Searching films with (110) faces that contain copper for a target work function

Which of 10 films with (110) faces that contain copper has a work function of 4.83 eV, within 0.05 eV? The work function is calculated for one candidate at a time. The calculations use r2SCAN in the unnamed plane-wave code. We start from known values. Earlier calculations give the mean nearest-neighbour distance of all candidates, listed here.

```
candidate,crystal structure,film,mean nearest-neighbour distance (Å)
Al2Ni3Cu3Sn(110),–,"12 Å, Sn at the surface",2.44
AlNiCu2(110),F-43m,8.1 Å,2.43
CuSe(110),zinc blende,3.8 Å,2.27
Cu(110),–,"11 Å, Cu at the surface",2.48
Zn2Cu2AgAuPt2(110),–,"9 Å, Au at the surface",2.60
La3InCu6Pd2(110),–,"7 Å, Pd at the surface",2.71
Zn2Cu2AgPdPt2(110),–,"9 Å, Pd at the surface",2.59
Hf4CuAu(110),–,"9 Å, Cu at the surface",2.76
TaAlCu2(110),P4/mmm,10.1 Å,2.54
NiCu(110),P4/mmm,6.9 Å,2.43
```

The choice is guided by earlier results. In films with (110) faces that contain copper, the mean nearest-neighbour distance and the work function mostly move in opposite directions. A larger mean nearest-neighbour distance points to a smaller work function. The first candidate is La3InCu6Pd2(110). Its work function comes out at 3.03 eV. That is too low. So the next crystal should have a smaller mean nearest-neighbour distance. The choice is NiCu(110), with a mean nearest-neighbour distance of 2.43 Å. It gives 4.83 eV. This crystal meets the target of 4.83 eV. The search is complete.